The target is an ionisation energy of 4.718 eV, within 0.200 eV. There are 10 films with (001) faces to choose from. Each is calculated in turn with HSE06@PBE in GPAW 26.7.0. Before these calculations, the structures had been relaxed with PBEsol.

We start from known values of the band gap. Earlier calculations give them for all candidates, as listed below.

```
candidate,crystal structure,film,band gap (eV)
PbTe(001),rock salt,9.6 Å,1.120
YGaO3(001),C2/m,18.1 Å,3.255
SiGeO4(001),C2,19.0 Å,4.735
Ir2SbAsS2(001),P2_1,17.7 Å,1.054
YN(001),rock salt,7.3 Å,1.439
HfSO(001),P2_13,5.6 Å,3.761
GeSnO4(001),P2_1/c,7.6 Å,2.592
BeO(001),P4_2/mnm,12.1 Å,7.147
PbSe(001),rock salt,15.2 Å,0.969
TlHgSe(001),–,"7 Å, Tl at the surface",0.953
```

We choose candidates using a trend in earlier results for films with (001) faces. In these, the ionisation energy is mostly higher when the band gap is larger.

1. We start with TlHgSe(001), which gives 4.484 eV.
2. The value falls short of the target. PbTe(001), whose band gap is larger at 1.120 eV, is calculated next. It gives 4.649 eV.

This crystal meets the target. The search took two runs.